The aim is to find the biaxial strain in the (001) plane at which the mean nearest-neighbour distance of CsMn2P2 (I4/mmm) reaches 2.5152 Å, within 0.0008 Å. This is determined with PBEsol calculations in VASP 6.6.1. Runs are available at -1.6, -0.8, 0, +0.8 and +1.6 % and at no intermediate or further settings.

Starting at 0 %, the calculated value is 2.5102 Å.

The result so far is too low. Since stretching a crystal usually moves its atoms apart, the next run used +0.8 %, which gave 2.5147 Å. This is within the tolerance, so the search ends after two runs.